Calculations with PET-MAD-S 1.6 in UPET are run on 8 crystals of four elements in turn. The aim is a shear modulus of 25 GPa. The tolerance is 3 GPa.

Earlier calculations give the mean nearest-neighbour distance for every candidate. They are listed below.

```
candidate    structure  mean nearest-neighbour distance (Å)
Al2BAsP2          P3m1                               2.1901
Zr2HfCN2          P3m1                               2.2848
ZrMoSiC            R3m                               2.3007
Cd6Te2Se3S        C2/m                               2.7920
AlB3Sb2P2         Amm2                               2.1274
Mg3ZnTe3Se         R3m                               2.6603
K2ZrWSe6        P4/mmm                               2.7305
Bi2Sb2Te5Se         Pm                               3.0050
```

Earlier results for crystals of four elements show that those with a larger mean nearest-neighbour distance mostly have a lower shear modulus. This guides the choice of candidates.

The first calculation is for ZrMoSiC. The shear modulus is 93 GPa. The value exceeds the target. A crystal with a larger mean nearest-neighbour distance is chosen next: Cd6Te2Se3S, at 2.7920 Å. It gives 26 GPa. Its result matches the target of 25 GPa within the tolerance. This crystal is the one sought.